The question here is which of 14 crystals that contain aluminium has a formation energy of -1.70 eV/atom, within 0.10 eV/atom, where the formation energy is calculated with PBEsol in VASP one candidate at a time. We start from the mean nearest-neighbour distance of each candidate, which earlier calculations provide, as shown in the following table.

| candidate | mean nearest-neighbour distance (Å) |
|---|---|
| Al2NiCu (P3m1) | 2.459 |
| Al3CuPtRh (Pmmm) | 2.463 |
| Al4Sb3P (Pmm2) | 2.526 |
| ScAlCu2O4 (P2/m) | 1.871 |
| Al4Co3Os (Im-3m) | 2.494 |
| NaLiAl2Si4O12 (C2) | 1.703 |
| HfAl2PbO6 (P4/mmm) | 1.979 |
| AlNiCuMo (P4mm) | 2.510 |
| YSc3Al2N6 (Pmm2) | 2.138 |
| Al3Co2Rh (P4/mmm) | 2.476 |
| Li4AlAgAu2 (R-3m) | 2.602 |
| Al6Cu3PtRu2 (P4/mmm) | 2.571 |
| NaAlTe2 (P3m1) | 2.651 |
| MnAlFe2 (Heusler) | 2.425 |

Among crystals that contain aluminium, a larger mean nearest-neighbour distance has mostly gone together with a higher formation energy in earlier results. We use this to choose the next candidate.

A first calculation for Al6Cu3PtRu2 gives a formation energy of -0.54 eV/atom.

Because the result is too high, we choose YSc3Al2N6 next, whose mean nearest-neighbour distance of 2.138 Å is smaller. Its value is -1.66 eV/atom.

This crystal meets the tolerance, and the search closes after two runs.